This section looks for an electron affinity of 3.199 eV, within 0.100 eV, among 8 films with (010) faces. We compute the electron affinity of each candidate separately, with r2SCAN in GPAW. The band gap of each candidate is known from earlier calculations. The values are listed below.

| candidate | crystal structure | film | band gap (eV) |
|---|---|---|---|
| Si2SnN4(010) | P2_1/m | 4.6 Å | 0.252 |
| TiO2(010) | Pbcn | 8.4 Å | 3.020 |
| KCSN(010) | Pbcm | 16.4 Å | 4.600 |
| CaCl2(010) | Pnnm | 12.8 Å | 5.887 |
| MgZn2Se3(010) | Imm2 | 12.2 Å | 2.559 |
| Si2N2O(010) | Cmc2_1 | 5.5 Å | 3.209 |
| RuAs4(010) | P2_1/c | 10.2 Å | 0.235 |
| In3AsPN(010) | Cm | 8.1 Å | 1.081 |

The choice follows a trend seen in earlier results for films with (010) faces. Those with a larger band gap mostly have a smaller electron affinity.

1. For Si2SnN4(010), the first candidate, the electron affinity is 5.622 eV.
2. The value exceeds the target. A larger band gap is called for. Si2N2O(010) has 3.209 eV and gives 3.342 eV.
3. This lies above the target. We therefore try KCSN(010), whose band gap is larger, at 4.600 eV. Its result is 1.591 eV.

No crystal was found. The window for the band gap was 3.209 eV to 4.600 eV. This window follows from the data and from the rule behind the search. None of the untried candidates falls inside it. The closest result was 3.342 eV, for Si2N2O(010).